# Picking one of the films that contain chromium by its maximum atomic spin moment

Here is our question. Which of 12 films that contain chromium has a maximum atomic spin moment of 3.7 μB, within 0.1 μB? We calculate the maximum atomic spin moment for one candidate at a time, using r2SCAN in VASP 6.6.1. Here is a table of the mean nearest-neighbour distance for all candidates. The values come from earlier calculations.

| candidate | crystal structure | film | mean nearest-neighbour distance (Å) |
|---|---|---|---|
| CrSi2(0001) | P6_222 | 4.2 Å | 2.4453 |
| CrCuS2(11-20) | R3m | 5.2 Å | 2.2453 |
| CrO2(100) | P4_2/mnm | 11.0 Å | 1.8546 |
| YCrO3(001) | Pnma | 5.2 Å | 1.9818 |
| NbCrO4(100) | I-4m2 | 7.7 Å | 1.9012 |
| NaCrSe2(11-20) | R-3m | 5.5 Å | 2.5862 |
| NaCrS2(11-20) | R-3m | 5.3 Å | 2.4102 |
| KCrS2(11-20) | R-3m | 5.4 Å | 2.5037 |
| Nb2CrCN2(010) | Imm2 | 6.5 Å | 2.0946 |
| HfTiCrN3(010) | Imm2 | 4.3 Å | 2.0870 |
| CsCrCl3(100) | C2/m | 12.4 Å | 2.6312 |
| Sr2CrO4(001) | I4/mmm | 12.6 Å | 2.1065 |

Earlier results for films that contain chromium show a trend. Those with a larger mean nearest-neighbour distance mostly have a larger maximum atomic spin moment. We use this to guide our choice. The search starts at HfTiCrN3(010). There the maximum atomic spin moment is 3.3 μB. The value lies below the target. The next candidate should have a larger mean nearest-neighbour distance. CrCuS2(11-20) has 2.2453 Å, and it gives 3.3 μB. This falls short of the target. Next we look for a larger mean nearest-neighbour distance. We take CrSi2(0001), whose mean nearest-neighbour distance is 2.4453 Å. It yields 2.1 μB. The result for CrSi2(0001) is a surprise. It lies further from the target, although the mean nearest-neighbour distance suggested otherwise. The mean nearest-neighbour distance is not the only factor. The search continues. With the value too low, CsCrCl3(100) follows, having a larger mean nearest-neighbour distance of 2.6312 Å. It gives 3.8 μB. That is a match. The crystal meets the target of 3.7 μB, and the search ends after four runs.